Among 11 crystals of three elements, the aim is to find one whose effective hole mass equals 0.45 mₑ to within 0.06 mₑ. Candidates are calculated one after another with mTASK in VASP. Structural relaxation preceded these calculations and was performed with r2SCAN.

For each candidate, the band gap is known from earlier calculations and is given below.

```
candidate             band gap (eV)
ZnSiO3 (R3c)                  5.719
HfRhP (half-Heusler)          1.672
Mg3Hg2Se5 (I-4m2)             1.653
Ca3SiS (Imma)                 1.726
Zn3BeS4 (P-43m)               4.861
IrSnSe (P2_1/c)               0.597
Al2TeC (I-42d)                1.610
Mg4SeO3 (Pm-3m)               6.046
Al2CO (I-42d)                 2.920
In2SeS2 (Imm2)                1.767
VGa3O7 (R3m)                  4.272
```

The choice of candidates is guided by earlier results for crystals of three elements, in which a larger band gap mostly coincides with a larger effective hole mass.

1. First, VGa3O7 is calculated, giving an effective hole mass of 2.04 mₑ.
2. Too high a value calls for a smaller band gap, so IrSnSe (0.597 eV) follows. It gives 0.33 mₑ.
3. This result is too low, so the next candidate has a larger band gap: Mg3Hg2Se5, with 1.653 eV. It gives 0.58 mₑ.
4. A linear estimate from the last two results puts the target near a band gap of 1.104 eV. The nearest remaining candidate is Al2TeC (1.610 eV), which yields 0.44 mₑ.

The crystal therefore meets the requirement, and no further candidate is examined.